### Candidate crystals of space group P-4m2 that contain phosphorus for a prescribed band gap

The search covers 10 crystals of space group P-4m2 that contain phosphorus. The target is a band gap of 1.5 eV with a tolerance of 0.1 eV, and each candidate is calculated singly with HSE06 in PySCF 2.15.1. The crystal structures were relaxed beforehand with PBE. The mean atomic mass is already known for every candidate. The table below lists it.

```
candidate   mean atomic mass (u)
AlInP2                     50.94
GaIn3As2P2                 78.25
Al2SbP                     51.67
ZnSnP2                     61.51
In2SbP                     95.59
B2PN                       16.65
Ga2AsP                     61.34
In2PN                      68.66
B2SbP                      43.59
AlGaIn2P4                  56.28
```

Among crystals of space group P-4m2 that contain phosphorus, a higher mean atomic mass mostly goes with a smaller value of the band gap, according to earlier results. The search uses this relation.

The first candidate is AlGaIn2P4. Its band gap comes out as 1.9 eV. The value exceeds the target, so the search moves to a higher mean atomic mass. The next candidate, In2PN, has 68.66 u. It yields 0.0 eV. The last two results define a straight line that meets the target at a mean atomic mass near 58.89 u. The candidate Ga2AsP, with 61.34 u, comes closest. The calculation gives 1.5 eV. It meets the target of 1.5 eV within the tolerance. The search ends after three runs.